Question: at which biaxial strain in the (110) plane does the strain normal to the plane of TiN (rock salt) reach 1.381 %, within 0.100 %? Answered by calculations with GFN1-xTB in tblite 0.8.0. Runs can be made only at -1.5, -0.75, +0.75 and +1.5 %.

Run 1 (+1.5 %): -1.280 %. The value so far is too low. Since a crystal that is stretched in a plane usually gets thinner across it, the next setting is +0.75 %, on the side this indicates. It gives -0.661 %. A straight line through the last two runs reaches the target at about -1.72 %. The nearest available setting is -1.5 %, which gives 1.434 %. This is within the tolerance, and the search ends.